The task is to find, among 14 crystals of three elements, one whose volume per atom is 27.3 Å³ within 0.8 Å³. The volume per atom comes from PBE+D3(BJ) calculations in CP2K, run for one candidate at a time.

For each candidate the mean atomic mass is already available, as listed here.

| candidate | structure | mean atomic mass (u) |
|---|---|---|
| Hg2SeS | P3m1 | 128 |
| SrSeS | Cc | 66 |
| LiNO2 | Imm2 | 13 |
| BaCd2P2 | P-3m1 | 85 |
| Al3SbAs2 | I-4m2 | 59 |
| AlGa2Sb3 | P6_3mc | 89 |
| Rb2GeF6 | Fm-3m | 40 |
| ZnCdTe2 | I-42d | 108 |
| CdCuS2 | P3m1 | 60 |
| LiInO2 | R-3m | 38 |
| In3Ag2Au | Amm2 | 126 |
| K2MgH4 | I4/mmm | 15 |
| Ca4PI5 | I4/mmm | 83 |
| InCuO2 | P6_3/mmc | 53 |

Earlier results for crystals of three elements show that those with a higher mean atomic mass mostly have a larger volume per atom. That guides the choice of the next candidate.

Starting with Al3SbAs2, the calculated volume per atom is 24.8 Å³. Too low. The next candidate is SrSeS, whose mean atomic mass is higher at 66 u, and it gives 26.9 Å³. That result is within the tolerance of the target, so this is the crystal the search was after.